In this protocol the biaxial strain in the (001) plane is varied until the maximum zone-centre phonon frequency without LO shift of GaP (zinc blende), calculated with PBEsol in VASP 6.6.1, matches 357 cm⁻¹ within 1 cm⁻¹. Within the present set of calculations, the setting can take only the values -2.4, -1.2, 0, +1.2 and +2.4 %, and values in between are not accessible.

A first calculation at +1.2 % gives a value of 351 cm⁻¹. Since the value is too low and a single point cannot indicate which way to proceed, a second run at +2.4 % follows. It gives 344 cm⁻¹.

A linear estimate based on the two latest runs puts the target near +0.2 %. Running at 0 %, the nearest available setting, we obtain 357 cm⁻¹. Since this falls inside the tolerance, the search ends, after three runs in total.